We look for the thickness of a film with (100) faces that gives ZnSiN2 (Pna2_1) a mean nearest-neighbour distance of 1.768 Å, to within 0.003 Å. Each run is a PET-MAD-S 1.6 calculation in UPET 0.3.1. We may pick from 5.2, 7.9, 10.5 and 13.1 Å. No other setting can be run.

Run one is at 7.9 Å. It yields 1.741 Å.

This falls short of the target. A single point cannot show the way. At 5.2 Å, the second run gives 1.715 Å.

The result moved away from the target. Next is 10.5 Å, on the other side. It gives 1.759 Å.

Closer, but not there. A run further on, at 13.1 Å, gives 1.770 Å.

The result matches 1.768 Å within the tolerance. We stop here.